**Screening crystals that contain tin by mean nearest-neighbour distance**

To find which of 14 crystals that contain tin reaches a mean nearest-neighbour distance of 2.79 Å (within 0.03 Å), I calculated candidates one after the other using r2SCAN+SOC in the unnamed plane-wave code. Here are the known values of the mean atomic mass for all the candidates.

\begin{tabular}{lr}
\hline
candidate & mean atomic mass (u) \\
\hline
SiSn6Pb5 (P1) & 148.0 \\
SiGe6Sn5 (P31m) & 88.1 \\
Cd2SnO4 (Pbam) & 58.2 \\
AuSn (P6\_3/mmc) & 157.8 \\
SiGe4Sn3 (P-43m) & 84.3 \\
Ti3Sn (Cu3Au type) & 65.6 \\
CuAuPdSn2 (P3m1) & 120.9 \\
InAg6Sn (P-6m2) & 110.1 \\
Cu2Sn3 (P-3m1) & 96.6 \\
AuSn (NiAs type) & 157.8 \\
InCuSn (R-3m) & 99.0 \\
CuAuSn (I4/mmm) & 126.4 \\
Sr2TiSnO6 (Fm-3m) & 43.8 \\
SnPbSe2 (P4/mmm) & 121.0 \\
\hline
\end{tabular}

Among crystals that contain tin, a higher mean atomic mass has mostly gone with a larger mean nearest-neighbour distance in earlier results. That steered which candidate I picked next. First up was Sr2TiSnO6, with a result of 2.13 Å. To bring the value up, I chose CuAuSn, with a higher mean atomic mass of 126.4 u, and it gave 2.68 Å. A linear estimate from the last two results gives a mean atomic mass of about 142.9 u. The nearest candidate still left was SiSn6Pb5 (148.0 u), which gave 2.81 Å. That matches the target of 2.79 Å, so the search among the crystals ended here after three runs.